Among 12 crystals of space group I-4m2, one with a refractive index of 2.230 to within 0.020 is sought. Each candidate in turn is calculated with r2SCAN in the unnamed plane-wave code. For each candidate the band gap is already known from earlier work of this kind and appears in the table that follows.

```
candidate  band gap (eV)
LuScAs2O8            4.7
Li2MgZrO4            3.7
TiGeO4               2.8
Ti2SiGeO8            3.1
Hf2SiGeO8            5.7
TiSnO4               2.8
Hf2SiSnO8            4.2
AlGa4N5              2.6
HfTiO4               2.6
AlGa2P3              1.9
Th2SiGeO8            5.1
Zr2SiGeO8            5.2
```

For crystals of space group I-4m2, previous results indicate that the refractive index is mostly lower where the band gap is larger. The search uses this to select candidates.

The first candidate is Li2MgZrO4, whose refractive index comes out as 1.928. To raise the value, a crystal with a smaller band gap is needed. HfTiO4, with 2.6 eV, gives 2.223. The result agrees with 2.230 within the tolerance, which identifies this crystal as the one sought.